At which biaxial strain in the (001) plane does Cs2AgBiBr6 (Fm-3m) reach a band gap of 1.475 eV, within 0.009 eV? Runs with r2SCAN+rVV10 in VASP answer this. Geometry came from a prior PBEsol relaxation. Runs are possible only at -2.4, -1.6, -0.8 and 0 %.

Run 1: 0 %, result 1.528 eV. Starting at an end of the range gave a value that was too high. That leaves settings on one side only. The next run uses −0.8 % and gives 1.470 eV. Close enough to the target of 1.475 eV. Search finished.